### Search over biaxial strain in the (0001) plane for a target mean nearest-neighbour distance of ZnCd3Se4 (P3m1)

It is to be determined at which biaxial strain in the (0001) plane the mean nearest-neighbour distance of ZnCd3Se4 (P3m1) is 2.5236 Å, with a tolerance of 0.0010 Å. Stillinger-Weber calculations in LAMMPS are used for this. For this question, results can be obtained at -2.25, -1.5, -0.75 and 0 % only.

A first run was made at 0 %, giving 2.5495 Å. The result so far is too high. Given that stretching a crystal usually moves its atoms apart, the appropriate next setting is −0.75 %, and the value obtained with it is 2.5409 Å. Drawing a straight line through the last two results gives about −2.26 % for the target. At −2.25 %, the nearest setting available, 2.5240 Å was found. The value is accepted, since it falls within the tolerance of the target. The search ends after three runs.